For In4Se3S (Pm), we search for the share of Se replaced by Te that brings the formation energy to -0.51 eV/atom within 0.01 eV/atom. Each run is a PBE+D3(BJ) calculation in the unnamed code. We can run the calculation at 0, 33.3, 66.7 and 100 %, and at no other setting.

At 33.3 %, the first calculation gives -0.44 eV/atom.

This is too high, and one run does not tell us which way to go, so a second run is made at 100 %. It gives -0.33 eV/atom.

That step moved away from the target. The next run is at 0 %, on the other side, and gives -0.51 eV/atom.

With this result inside the tolerance, the search is complete. It took three runs in total.